Among 8 crystals of two elements, a band gap of 3.1 eV (tolerance 0.3 eV) is sought. Each candidate is calculated in turn with HSE06+D3(BJ) using VASP. Structure relaxation was done separately, with PBE, before these calculations.

The table below lists the mean atomic mass already known for each candidate.

| candidate | mean atomic mass (u) |
|---|---|
| AgI (wurtzite) | 117.39 |
| SiO2 (P3_121) | 20.03 |
| GaN (wurtzite) | 41.87 |
| GaP (wurtzite) | 50.35 |
| SiO2 (I-42d) | 20.03 |
| GaAs (wurtzite) | 72.32 |
| ZnSe (wurtzite) | 72.18 |
| GaSb (Immm) | 95.74 |

The choice follows a trend seen in earlier results for crystals of two elements: where the mean atomic mass is higher, the band gap is mostly smaller. For SiO2 (I-42d), the first candidate, the band gap comes out as 7.5 eV. Too high. The next choice is GaAs, whose mean atomic mass is higher at 72.32 u. It yields 1.0 eV. Linear estimate: mean atomic mass about 55.43 u. Nearest remaining candidate: GaP, at 50.35 u. Result: 2.1 eV. Too low. The next choice is GaN, whose mean atomic mass is lower at 41.87 u. It yields 3.0 eV. This is the crystal that was looked for, after four runs.